## Finding the pressure that gives Li2NbBiO6 (P4/m) a chosen lattice parameter c

We want the lattice parameter c of Li2NbBiO6 (P4/m) at 3.990 Å, within 0.005 Å. Calculations with PBEsol in Quantum ESPRESSO tell us which pressure achieves this. The answer has to come from a fixed set of settings, because runs are possible only at 0, 4, 8 and 16 GPa.

A first calculation at 0 GPa gives 4.016 Å. The value so far is too high. Since pressure usually shortens the lattice parameters, we move to 8 GPa, which gives 3.961 Å. The last two runs, joined by a straight line, put the target at about 3.8 GPa. We take 4 GPa as the nearest setting and find 3.987 Å. This result meets the target within the tolerance, and the search ends.